Which of 14 crystals that contain antimony has a volume per atom of 27.933 Å³, within 0.600 Å³? Candidates are calculated one at a time with r2SCAN in the unnamed code.

The candidates and their known mean atomic masses are listed below.

```
candidate            mean atomic mass (u)
Sc4PdPt3Sb4 (P-43m)                   113
BaSrAgSbO6 (I-4)                       55
AlGa3InSb5 (R3m)                       96
AlGa2In2Sb5 (I-4m2)                   100
AlGaSbP (Pm)                           62
In3SbAsP (Pmm2)                        95
Ag2AuSb (P-3m1)                       134
Ba2LaSbO6 (Fm-3m)                      63
SbNO (I2_12_12_1)                      51
Ca3Ag3SbP2 (P-62m)                     70
AlGaSbP (P3m1)                         62
Ga4GeSb2Te (I-42m)                     90
GeSnBi2Sb2Te8 (P2)                    134
GaInSb2 (P-4m2)                       107
```

For crystals that contain antimony, earlier results link the mean atomic mass to the volume per atom. Those with a higher mean atomic mass mostly have a larger volume per atom. The search makes use of this trend.

1. Starting with BaSrAgSbO6, the result is 14.028 Å³.
2. Too low a result calls for a higher mean atomic mass. The candidate GaInSb2, at 107 u, gives 31.961 Å³.
3. Drawing a straight line through the last two results gives a mean atomic mass near 95 u. In3SbAsP, with a mean atomic mass of 95 u, is the nearest candidate left and yields 29.583 Å³.
4. A straight line through the last two results puts the target at a mean atomic mass of about 87 u. Of the remaining candidates, Ga4GeSb2Te comes nearest, with 90 u. It gives 27.697 Å³.

This value is within the tolerance. The search ends with this crystal, after four runs.